Goal: a minimum direct gap of 11.66 eV for CO2 (Pbcn), within 0.02 eV, set by pressure. All runs are DD-r2SCANH calculations in VASP. Geometries come from an earlier relaxation with HSE06+D3. The available settings are limited to 0, 2, 4 and 8 GPa. No other values can be run.

The first run, at 0 GPa, gives 12.04 eV. The first run already used a setting at the end of the range, and its value came out too high. That leaves only the settings on one side of it, so the next run uses 4 GPa. It gives 11.65 eV. This is close enough to 11.66 eV. The search is complete. The interpolated setting for exactly 11.66 eV is about 3.90 GPa.